## Tuning the density of ZrHf2SiO8 (I-4m2) by biaxial strain in the (001) plane

The aim is to find the biaxial strain in the (001) plane at which the density of ZrHf2SiO8 (I-4m2) reaches 6.886 g/cm³, within 0.010 g/cm³. This is determined from PBEsol calculations in GPAW. The available settings are limited to -1.5, -0.75, 0, +0.75 and +1.5 %.

Starting at 0 %, the result is 6.957 g/cm³. The last result is too high. Given that stretching a crystal usually lowers its density, the search moves to +1.5 %. This setting yields 6.817 g/cm³. From a straight line through the two latest points, the target lies at about +0.76 %. At +0.75 %, the nearest setting, the result is 6.887 g/cm³. The value falls inside the tolerance, which ends the search.